The aim is to find which of 11 crystals of space group P4/nmm that contain oxygen has a band gap of 1.6 eV, within 0.3 eV. The band gap is calculated for one candidate at a time with HSE06 in VASP 6.6.1. All structures used here had previously been relaxed with PBEsol. Known values of mean atomic mass for each candidate are given in the table.

| candidate | mean atomic mass (u) |
|---|---|
| LaCuSO | 63 |
| CeBiS2O | 86 |
| RbAgO | 70 |
| Na2AlH4ClO4 | 15 |
| Li2TiGeO5 | 24 |
| PtSO | 81 |
| NaAgO | 49 |
| Na2GaH4ClO4 | 18 |
| Na2InH4ClO4 | 22 |
| LaOF | 58 |
| Na2BH4ClO4 | 13 |

Earlier results for crystals of space group P4/nmm that contain oxygen show that those with a higher mean atomic mass mostly have a smaller band gap. This was used to guide the choice.

Starting with LaOF, the calculated band gap is 6.5 eV.

The result is too high, so a crystal with a higher mean atomic mass is chosen next: CeBiS2O, with 86 u. It gives 0.0 eV.

From the last two results, a linear estimate gives roughly 79 u for the mean atomic mass. The candidate left that comes nearest is PtSO (81 u). It gives 0.0 eV.

The value is under the target. Next is LaCuSO, whose mean atomic mass is lower, at 63 u. The result is 2.9 eV.

A straight line through the last two results puts the target at a mean atomic mass of about 71 u. Of the crystals left, RbAgO comes nearest, at 70 u, and gives 1.6 eV.

This crystal is therefore the one that was looked for.